Exercise: choosing among crystals of space group R3m that contain selenium by band gap

Among 8 crystals of space group R3m that contain selenium, we seek a band gap of 0.56 eV, within 0.06 eV. Each trial is one PBE calculation in VASP 6.6.1.

Start from formation energy, known for each candidate from earlier calculations.

| candidate | formation energy (eV/atom) |
|---|---|
| Mg4CdSe5 | -1.13 |
| In4CdAs4Se | -0.31 |
| AlAgSeS | -0.55 |
| Mg2Zn3Te4Se | -0.64 |
| AuBiTeSe | -0.11 |
| Cd4Te3Se | -0.49 |
| HgPb4Te4Se | -0.33 |
| MgZn3SeS3 | -0.92 |

Earlier results for crystals of space group R3m that contain selenium show that a higher formation energy mostly goes with a smaller band gap. This guides the choice.

Calculating Mg4CdSe5 first yields a band gap of 1.63 eV. To bring the value down, we choose a higher formation energy. Mg2Zn3Te4Se has -0.64 eV/atom and gives 0.61 eV. Mg2Zn3Te4Se meets the target with 0.61 eV, after two runs.